Which of 12 crystals with the cubic perovskite structure has a minimum direct gap of 4.01 eV, within 0.20 eV? We calculate the minimum direct gap with HSE06@PBE in GPAW 26.7.0, one candidate after another. We use crystal structures that were relaxed beforehand with r2SCAN. Each candidate comes with a known mean atomic mass, collected in the table below.

```json
[
  {"candidate": "CaTlBr3", "mean atomic mass (u)": 96.8},
  {"candidate": "CaSnO3", "mean atomic mass (u)": 41.4},
  {"candidate": "KTaO3", "mean atomic mass (u)": 53.6},
  {"candidate": "CsSnI3", "mean atomic mass (u)": 126.5},
  {"candidate": "KCdF3", "mean atomic mass (u)": 41.7},
  {"candidate": "CsGeCl3", "mean atomic mass (u)": 62.4},
  {"candidate": "CaLiBr3", "mean atomic mass (u)": 57.3},
  {"candidate": "NaCaBr3", "mean atomic mass (u)": 60.6},
  {"candidate": "NaCdCl3", "mean atomic mass (u)": 48.4},
  {"candidate": "AgNbO3", "mean atomic mass (u)": 49.8},
  {"candidate": "CsMgF3", "mean atomic mass (u)": 42.8},
  {"candidate": "LiCdCl3", "mean atomic mass (u)": 45.1}
]
```

The choice follows a trend from earlier results for crystals with the cubic perovskite structure: where the mean atomic mass is higher, the minimum direct gap is mostly smaller.

We begin with AgNbO3, which gives 3.64 eV.

The value falls short of the target, so we move to LiCdCl3, whose mean atomic mass of 45.1 u is lower. It gives 4.05 eV.

This crystal meets the target of 4.01 eV, and the search stops.